## TiPdSi2 (Pmc2_1): the biaxial strain in the (100) plane required for a prescribed strain normal to the plane

We sought the biaxial strain in the (100) plane at which the strain normal to the plane of TiPdSi2 (Pmc2_1) reaches 0.703 %, within 0.100 %, using PET-OMat-S calculations in UPET 0.3.1. Runs can be carried out only at -1, -0.5, +0.5 and +1 %, with no intermediate settings.

A first calculation at -1 % gives a value of 1.317 %. So far the value is too high. It is known that a crystal that is stretched in a plane usually gets thinner across it, and the search therefore continues with +0.5 %, for which we obtain -0.529 %. According to a linear estimate from the last two runs, the target is reached at about -0.50 %. At -0.5 %, the closest available setting, we find 0.666 %. The result lies close enough to 0.703 % to fall within the tolerance, and no further runs are needed.